# Reaching a target mean nearest-neighbour distance for MoSeS (P-3m1) by varying the biaxial strain in the (0001) plane

We look for the biaxial strain in the (0001) plane that brings the mean nearest-neighbour distance of MoSeS (P-3m1) to 2.465 Å, with a tolerance of 0.001 Å. The calculations use r2SCAN+D3(BJ) as implemented in VASP. The choice is restricted to the settings -1.6, -0.8, 0, +0.8 and +1.6 %, since runs are possible at these values only.

A first calculation at +1.6 % yields 2.476 Å. So far the value is too high. Since stretching a crystal usually moves its atoms apart, the next run moves to the side that this points to, with 0 %, and gives 2.464 Å. This meets the tolerance, and the search ends here, having taken two runs in total.